The question is this. At which share of N replaced by C does the lattice parameter a of ZrN (rock salt) reach 4.577 Å, within 0.006 Å? We answer it with calculations using rev-vdW-DF2 in VASP. The choice is restricted. Runs are possible at 0, 25, 50, 75 and 100 %, and not at values in between.

A first calculation at 25 % gives 4.608 Å. The result is too high, but one point alone does not show the direction. A second run at 75 % gives 4.667 Å. That step took us away from the target. We turn around and try 0 %, obtaining 4.579 Å. We are now within the tolerance, and the search is complete.